We have 15 crystals of space group I4/mmm that contain tungsten and want the one with a transverse speed of sound of 2.26 km/s, allowing 0.07 km/s. The transverse speed of sound is calculated with PET-OMAD-S in UPET 0.3.1 for one candidate at a time.

For each candidate, the mean nearest-neighbour distance is known from earlier calculations, as shown in the table.

| candidate | mean nearest-neighbour distance (Å) |
|---|---|
| W2Ge | 2.705 |
| VW4Si10 | 2.565 |
| W2Mo | 2.725 |
| W3Si4 | 2.574 |
| WSi2 | 2.593 |
| TaW2 | 2.741 |
| WGe2 | 2.675 |
| NbW4 | 2.733 |
| Ti2WN3 | 2.102 |
| W3Ge4 | 2.645 |
| W3As4 | 2.619 |
| V4W3 | 2.624 |
| Ta3W2C5 | 2.183 |
| W4Mo3 | 2.722 |
| W2S5O | 2.167 |

To choose the next candidate, we use a trend seen in earlier results for crystals of space group I4/mmm that contain tungsten: those with a larger mean nearest-neighbour distance mostly have a lower transverse speed of sound.

Our first run is for WGe2, which gives 3.37 km/s.

Too high. Next is TaW2, whose mean nearest-neighbour distance is larger, at 2.741 Å. Its result is 2.25 km/s.

This lies within the tolerance of the target, so we have found our crystal.